Using PBEsol in FLEUR, we look for the share of Sc replaced by Mn at which ScS (rock salt) has a maximum atomic spin moment of 4.04 μB, give or take 0.01 μB. We did not relax the structures with the same method: that step was done with r2SCAN. Calculations are available only at the following settings: 25, 50, 75 and 100 %.

The first run, at 75 %, gives 4.23 μB. The value is too high. With only one run we cannot tell the direction, so we try 25 % next and get 4.04 μB. This meets the target within the tolerance, and the search is complete after two runs.